For RhRu (R-3m), the biaxial strain in the (11-20) plane is varied until the density comes to 12.32 g/cm³ within 0.02 g/cm³, with each run calculated by r2SCAN in GPAW. Runs are possible only at the following settings: -2.25, -1.5, -0.75 and 0 %.

Starting at -2.25 %, the calculation gives 12.71 g/cm³.

At present the value is too high. Physics tells us that stretching a crystal usually lowers its density, so -1.5 % comes next. Its result is 12.59 g/cm³.

From the last two runs, a straight line puts the target at about +0.19 %. Closest to that is 0 %, with a result of 12.32 g/cm³.

This lies within the tolerance, so the search ends here.